**Finding a crystal with a specified elastic constant C12 among crystals with the zinc-blende structure**

For 14 crystals with the zinc-blende structure, the aim is to find one with an elastic constant C12 of 62 GPa (tolerance 5 GPa). The elastic constant C12 was obtained one candidate at a time, using PBEsol in CP2K. Earlier calculations provide volume per atom for all candidates, as summarised below.

\begin{tabular}{lr}
\hline
candidate & volume per atom (Å³) \\
\hline
TaC & 13.71 \\
CuCl & 18.54 \\
ZnO & 11.91 \\
ZnSe & 22.76 \\
InN & 15.80 \\
HgTe & 35.61 \\
CdTe & 34.87 \\
BSb & 18.44 \\
ZnTe & 28.46 \\
ZrC & 16.24 \\
TiC & 12.92 \\
SnC & 16.63 \\
GeC & 12.26 \\
CdS & 25.12 \\
\hline
\end{tabular}

Earlier results for crystals with the zinc-blende structure indicate that those with a larger volume per atom mostly have a lower elastic constant C12, and the choice was guided by this.

For GeC, taken as the first candidate, 102 GPa is obtained. To bring the result down, CuCl was tried, having a larger volume per atom of 18.54 Å³. It gives 60 GPa. The result lies within tolerance, so this is the crystal being searched for.